The mean nearest-neighbour distance of BiBrO (Pnma) should come to 2.482 Å, within 0.001 Å. I searched for the biaxial strain in the (001) plane that does this, using PET-OMat-S in UPET. Keep in mind that the settings are limited to 0, +0.75, +1.5 and +2.25 %.

First I tried 0 %. The result was 2.486 Å.

The value from the first run was too high, and that run already used an extreme setting. So the search can only go one way. +0.75 % comes next and gives 2.482 Å. So +0.75 % does it, with 2.482 Å. In total I needed two runs.